# Looking through crystals that contain nitrogen for a given minimum direct gap

Of 9 crystals that contain nitrogen, I want the one whose minimum direct gap is 0.778 eV, within 0.080 eV. Calculations with WC in GPAW are done for one candidate at a time.

For each candidate, the table below lists the volume per atom from earlier calculations.

| candidate | volume per atom (Å³) |
|---|---|
| GaBN2 (R3m) | 8.83 |
| Zr3N4 (Fd-3m) | 13.32 |
| InBN2 (P3m1) | 10.37 |
| YGa2N3 (Immm) | 11.25 |
| Sc5InN6 (P2/m) | 11.38 |
| Li4NCl (R-3m) | 12.68 |
| ScBN2 (R3m) | 9.78 |
| Si5PbN8 (F-43m) | 9.38 |
| GaInB2N4 (P-42m) | 9.23 |

Earlier results for crystals that contain nitrogen show that those with a larger volume per atom mostly have a smaller minimum direct gap. This guides the choice of the next candidate. First candidate: Sc5InN6, with a minimum direct gap of 0.468 eV. Too low, so I pick YGa2N3, whose volume per atom is smaller at 11.25 Å³. Its result is 0.852 eV. With this, the crystal that meets the target of 0.778 eV is found, and the search ends.